Among 12 single layers, we look for one whose electron affinity is 3.9 eV, to within 0.1 eV. Each candidate is calculated in turn with PBE, using PySCF 2.15.1. All crystal structures were first relaxed with a different method, namely r2SCAN, and then used in these calculations.

For each candidate, the band gap is already known from previous calculations, and the table below gathers them.

```
candidate     band gap (eV)
InBr3                   3.1
Bi2Sb4Te6Se3            0.6
Al3Se2S                 2.0
Bi2Sb4Se9               0.5
InI3                    1.9
Bi2S3                   1.1
HfPtS4                  1.0
Bi2Te3                  0.9
PtSe2                   1.4
PtSnS4                  1.3
Bi2Se3                  0.9
SnSe2                   0.8
```

Earlier results for single layers show that those with a larger band gap mostly have a smaller electron affinity. This guides the choice of the next candidate.

For Bi2Sb4Se9, the first candidate, the calculation gives an electron affinity of 5.0 eV.

Too high. Following the rule of thumb, we choose Al3Se2S, whose band gap of 2.0 eV is larger, and find 3.8 eV.

The result meets the target of 3.9 eV within the tolerance, and this crystal is the one sought.